### Screening crystals of two elements for a target effective electron mass

Which of 10 crystals of two elements has an effective electron mass of 0.413 mₑ, within 0.010 mₑ? The candidates were calculated one at a time with PBEsol+D3(BJ) in VASP to answer this.

The table below lists the minimum direct gap of each candidate, as known from earlier calculations.

| candidate | minimum direct gap (eV) |
|---|---|
| Al2O3 (R-3c) | 6.22 |
| GeC (P3m1) | 3.15 |
| CO2 (Pnma) | 6.58 |
| BaF2 (fluorite) | 7.05 |
| BN (wurtzite) | 8.25 |
| ZnS (wurtzite) | 2.28 |
| AlP (zinc blende) | 3.35 |
| BP (zinc blende) | 3.41 |
| SiO2 (I-4) | 5.88 |
| Si3N4 (P6_3/m) | 4.42 |

The choice of candidates was guided by a trend seen earlier for crystals of two elements: where the minimum direct gap is larger, the effective electron mass is mostly larger as well. The search begins with ZnS, which gives an effective electron mass of 0.178 mₑ. Since the result lies below the target, the next candidate has a larger minimum direct gap. It is SiO2, at 5.88 eV, and it gives 0.559 mₑ. A straight line through the last two results puts the target at a minimum direct gap of about 4.50 eV. Of the candidates left, Si3N4 comes nearest, at 4.42 eV, and it gives 0.495 mₑ. Drawing a straight line through the last two points gives a minimum direct gap of roughly 2.55 eV for the target, and the nearest remaining candidate, GeC (3.15 eV), yields 0.422 mₑ. That matches 0.413 mₑ within the tolerance, so this crystal is the one being looked for.